### Ba2HfTiO6 (Pmm2): setting the band gap by biaxial strain in the (001) plane

Goal: find the biaxial strain in the (001) plane at which Ba2HfTiO6 (Pmm2) has a band gap of 2.35 eV within 0.01 eV, using PBEsol calculations in the unnamed plane-wave code. At settings other than 0, +0.8, +1.6 and +2.4 %, no runs can be done.

First run: +0.8 %, giving 2.38 eV. Since the value is too high and a single run cannot tell the direction, 0 % is tried next, giving 2.43 eV. A straight line through the last two runs reaches the target at about +1.28 %. The nearest available setting, +1.6 %, gives 2.34 eV. After three runs, +1.6 % gives 2.34 eV, which meets the target of 2.35 eV.